Which of 13 crystals that contain phosphorus has a maximum zone-centre phonon frequency without LO shift of 325.39 cm⁻¹, within 10.00 cm⁻¹? Calculations with PBEsol in CP2K answer this, one candidate at a time. As a starting point, the following table lists the volume per atom for each candidate, as known from earlier calculations.

```
candidate          volume per atom (Å³)
CaPbPBr (Pmm2)                     37.7
Hf2P2S (P-3m1)                     18.4
Ta2PC (P6_3/mmc)                   13.2
GaIn2Sb2P (I-4m2)                  30.0
TaP (I4_1md)                       15.5
BaPd2SbP (P4mm)                    23.1
SnPbPCl (R3m)                      27.3
TaNbPC (P-6m2)                     16.1
SrPbPBr (Pmm2)                     40.9
In4Sb3P (P-4m2)                    32.9
Al4As3P (P-43m)                    22.7
InP (wurtzite)                     25.7
Al2InAsP2 (I-4m2)                  23.2
```

Earlier results for crystals that contain phosphorus show that those with a larger volume per atom mostly have a lower maximum zone-centre phonon frequency without LO shift. This guides the choice among the candidates. We begin with Al2InAsP2, for which the calculation gives 418.36 cm⁻¹. The value is above the target, and the next candidate is therefore GaIn2Sb2P, whose volume per atom of 30.0 Å³ is larger. Its result is 283.26 cm⁻¹. The last two results, read as a straight line, place the target at a volume per atom of about 27.9 Å³. This points to SnPbPCl, the nearest of the remaining candidates at 27.3 Å³, which gives 225.72 cm⁻¹. With SnPbPCl the result moves away from the target rather than towards it. The volume per atom is thus not all that matters, though it still guides the further search. As the last result is too low, we move to InP, whose volume per atom is smaller at 25.7 Å³, and obtain 326.26 cm⁻¹. That agrees with 325.39 cm⁻¹ within the tolerance, so this crystal is the one we were looking for.